Finding a crystal with a set band gap among crystals that contain sulfur

This search covers 12 crystals that contain sulfur. It looks for a band gap of 0.43 eV, within 0.07 eV. Each run is an rSCAN calculation in GPAW 26.7.0 for a single candidate. The geometries come from a prior relaxation with r2SCAN+D3(BJ).

The table lists the known mean atomic mass of each candidate.

\begin{tabular}{lrr}
\hline
candidate & structure & mean atomic mass (u) \\
\hline
GaIn2Se2S2 & P3m1 & 74.49 \\
ReWSe2S2 & P-6m2 & 98.69 \\
TaMoSeS3 & P3m1 & 75.34 \\
HfSnSe2S2 & P-3m1 & 86.54 \\
TaNbTe2SeS & P3m1 & 106.68 \\
TaNbS4 & P-6m2 & 67.02 \\
PtSeS & P3m1 & 102.04 \\
GaInSeS & R3m & 73.89 \\
Ga2SeS & P-3m1 & 62.62 \\
HfTiS4 & P-3m1 & 59.10 \\
Ga8Te3Se3S2 & Pm & 77.60 \\
SiS2 & P4\_2/nmc & 30.74 \\
\hline
\end{tabular}

Earlier results cover crystals that contain sulfur. Within this group, the band gap is mostly smaller when the mean atomic mass is higher. This trend guides the next choice.

The first calculation is for PtSeS. The result is 0.25 eV. The value lies below the target. So the next candidate should have a lower mean atomic mass. ReWSe2S2 is chosen, at 98.69 u. Its result is 0.00 eV. With ReWSe2S2, the value moved the wrong way. So the mean atomic mass alone does not decide the outcome. Since the value is too low, HfSnSe2S2 follows. Its mean atomic mass of 86.54 u is lower. The calculation gives 0.48 eV. This is the crystal looked for. The search concludes.